# Tuning Cs2SiF6 (Fm-3m) to a chosen maximum zone-centre phonon frequency without LO shift by varying the pressure

For Cs2SiF6 (Fm-3m), we look for the pressure at which the maximum zone-centre phonon frequency without LO shift comes to 716.3 cm⁻¹ within 1.0 cm⁻¹. All runs use PBEsol and are done in Quantum ESPRESSO 7.5. Runs can be done at 0, 2.5, 5 and 10 GPa, but not at any setting in between or beyond.

A first calculation at 0 GPa yields 708.6 cm⁻¹. The value from the first run, taken at one end of the settings, is too low. Settings on one side are all that is left to try. Next comes 2.5 GPa, giving 716.9 cm⁻¹. This result is close enough, so no further runs are needed.